Task: search 13 crystals of space group Pmn2_1 for a density of 4.9 g/cm³ within 0.3 g/cm³, running PBEsol in VASP 6.6.1 for one candidate at a time. Each candidate's mean atomic mass is available from the start:

| candidate | mean atomic mass (u) |
|---|---|
| LiYTi2O6 | 28.8 |
| In6FeOs | 116.9 |
| CoNiSi2 | 43.4 |
| InAgSe2 | 95.2 |
| ZrTiPt2Si2 | 97.6 |
| HfNiSiGe | 84.5 |
| KLaSi2O6 | 33.0 |
| Cs3KP2O6F2 | 45.3 |
| CoPdGe2 | 77.7 |
| Ni4SiGe | 55.9 |
| ZnAg2SiS4 | 54.7 |
| MgCuSe2 | 61.4 |
| HfIr2MoSi2 | 119.2 |

For crystals of space group Pmn2_1, earlier results show that those with a higher mean atomic mass mostly have a higher density, so the choice follows mean atomic mass.

The search begins with HfIr2MoSi2, giving 13.5 g/cm³.

The result is above the target, so we move to a lower mean atomic mass and take KLaSi2O6, at 33.0 u. Result: 3.5 g/cm³.

The last two results, on a straight line, meet the target at a mean atomic mass of about 45.1 u. Nearest among those left: Cs3KP2O6F2, 45.3 u, giving 3.9 g/cm³.

A linear estimate places the target at about 76.1 u in mean atomic mass. Of the remaining crystals, CoPdGe2 (77.7 u) is nearest. Result: 9.0 g/cm³.

A straight line through the last two results puts the target at a mean atomic mass of about 51.7 u. Of the crystals left, ZnAg2SiS4 comes nearest (54.7 u), and it gives 4.5 g/cm³.

By a straight line through the last two points, the target needs a mean atomic mass near 56.7 u. Ni4SiGe, with 55.9 u, is closest among the rest and yields 8.4 g/cm³.

Solution. To reach 4.9 g/cm³, the wanted crystal would need a mean atomic mass between 54.7 u and 55.9 u, as follows from the results and the search rule. No untried candidate falls in this interval, and the search closes here. The closest value obtained was 4.5 g/cm³, for ZnAg2SiS4.